The question is which biaxial strain in the (001) plane brings the mean nearest-neighbour distance of Si5Ge4C (Imm2) to 2.2038 Å within 0.0006 Å. It is answered by runs with r2SCAN+rVV10 in the unnamed plane-wave code. Results can be obtained at 0, +0.5, +1 and +1.5 % only.

At 0 %, the first calculation gives 2.2003 Å. So far the value is too low. It is known that stretching a crystal usually moves its atoms apart. This points to +1 % as the next setting. The result is 2.2079 Å. The linear estimate from the last two runs is about +0.46 %. The next run uses the nearest available setting, +0.5 %, and gives 2.2040 Å. This meets the target of 2.2038 Å. The search took three runs.